## Finding the strain along [001] under uniaxial stress that gives Si4Ge5Sn (Cm) a chosen volume per atom

This section looks for the strain along [001] under uniaxial stress at which the volume per atom of Si4Ge5Sn (Cm) comes to 23.167 Å³ (to within 0.030 Å³). The calculations use SevenNet-l3i5 in SevenNet 0.13.0. Calculations can be run only at the following settings: 0, +1.5, +3 and +4.5 %.

We begin at +4.5 %, which gives 23.663 Å³. The current value is too high. It is known that stretching a crystal usually gives it more volume, so the appropriate next step is +1.5 %, for which the value is 23.320 Å³. A linear estimate from the last two runs puts the target at roughly +0.2 %. We therefore run at 0 %, the closest available setting, and obtain 23.158 Å³. The result falls within the tolerance, so no further runs are needed. In all, three runs were made.